Screening crystals of space group C2/m that contain oxygen by minimum direct gap

A minimum direct gap of 4.310 eV is wanted, within 0.100 eV. The candidates are 11 crystals of space group C2/m that contain oxygen. Each is calculated in turn, with LAK in VASP.

The mean nearest-neighbour distance of each candidate is known from earlier calculations. The values are listed below.

| candidate | mean nearest-neighbour distance (Å) |
|---|---|
| Si3SnO8 | 1.807 |
| ZnPb2O3 | 2.125 |
| Sc2Si2O7 | 1.711 |
| TiSi3O8 | 1.788 |
| Sc2Ge2O7 | 1.815 |
| Mg2Bi2O7 | 2.027 |
| ZnSn2O3 | 2.124 |
| Mg2Sb2O7 | 1.917 |
| Si3GeO8 | 1.775 |
| Sc2Sn2O7 | 1.981 |
| ZnGe2O3 | 2.004 |

For crystals of space group C2/m that contain oxygen, earlier results indicate that a larger mean nearest-neighbour distance mostly goes with a smaller minimum direct gap. The candidates are chosen with this in mind.

The first choice is ZnGe2O3, with a result of 2.693 eV.

The value is too low. The next candidate, Sc2Ge2O7, has a smaller mean nearest-neighbour distance (1.815 Å). For it, 5.146 eV is obtained.

A linear estimate points to a mean nearest-neighbour distance of about 1.879 Å. Among the remaining crystals, Mg2Sb2O7 is closest (1.917 Å). For it, 3.309 eV is found.

Among the untried candidates, none has a mean nearest-neighbour distance between 1.815 Å and 1.917 Å. This interval is where the wanted crystal is expected, given the results so far and the search rule. The search is therefore ended without a hit. The closest value was 5.146 eV, for Sc2Ge2O7.